## Finding the thickness of a film with (110) faces that gives HgS (zinc blende) the wanted band gap

At what thickness of a film with (110) faces does the band gap of HgS (zinc blende) come to 0.46 eV (within 0.03 eV)? To find out, we ran PBEsol calculations in Quantum ESPRESSO 7.5. The available settings are 4.2, 6.2, 8.3 and 10.4 Å, and no others can be run.

The first run, at 8.3 Å, gives 0.67 eV. That is too high, and from one run we cannot tell which way to go, so the second run is at 4.2 Å. It gives 1.16 eV. Moving the other way, the run at 10.4 Å gives 0.46 eV. With that, the result is inside the tolerance and no further runs are needed.